This entry documents a search among 14 crystals that contain zinc for a minimum direct gap of 2.032 eV (tolerance 0.200 eV), evaluating candidates individually with PBE0 in VASP 6.6.1. Before the present calculations, each structure was relaxed with r2SCAN. The candidates and their known mean atomic mass are as follows.

```
candidate              mean atomic mass (u)
Zn2TeSe (P3m1)                           84
ZnPb3SeS3 (Pm)                          108
Zn5SeS4 (I-4m2)                          53
Cu2ZnSnSe4 (I-4)                         78
ZrZnO3 (R-3)                             41
HfZnO3 (R-3)                             58
Mg3ZnSe4 (P-43m)                         57
MgZn4S5 (R3m)                            45
Mg3Zn3In4N8 (C2)                         47
Zn4CdS5 (R3m)                            53
ZnSiSbAs (I2_12_12_1)                    73
Zn5Se2S3 (Cm)                            58
Zn7Se3S4 (R3m)                           59
ZnCu2SnSeS3 (P1)                         61
```

Among crystals that contain zinc, a higher mean atomic mass has mostly gone with a smaller minimum direct gap in earlier results, and the search uses this as a guide.

Zn4CdS5 is taken first. Its minimum direct gap comes out as 3.407 eV.

As the result exceeds the target, the next candidate should have a higher mean atomic mass. ZnSiSbAs, with 73 u, yields 1.629 eV.

A straight line through the last two results puts the target at a mean atomic mass of about 68 u. Of the remaining candidates, ZnCu2SnSeS3 comes nearest (61 u) and gives 1.877 eV.

This crystal is the one that was sought, and the search ends here.